Using rev-vdW-DF2 in Quantum ESPRESSO, I look for the pressure at which the minimum direct gap of AlBN2 (P-62m) equals 2.64 eV, within 0.02 eV. Runs are available at 0, 1, 2 and 4 GPa and at no other setting.

Starting at 1 GPa, I obtain 2.53 eV. Since the result is too low and one run shows no direction, I add a run at 0 GPa. It gives 2.64 eV. This is within the tolerance of the target, so I stop here after two runs.